**Thickness of a film with (001) faces as a control on the work function of TiN (rock salt)**

At which thickness of a film with (001) faces would the work function of TiN (rock salt) come to 2.861 eV, within 0.020 eV? We answered this with PBEsol runs in Quantum ESPRESSO 7.5. The available runs covered 4.2, 8.4, 12.6 and 16.8 Å and no other settings.

The first run, at 4.2 Å, gave 2.654 eV. Because the first run, at an extreme setting, already gave a value that was too low, the search could only move in one direction. 12.6 Å came next and gave 2.952 eV.

With the target between the values at 4.2 Å and 12.6 Å, the next choice was 8.4 Å. This gave 2.848 eV. That result lay close enough to the target of 2.861 eV, so no further runs were made.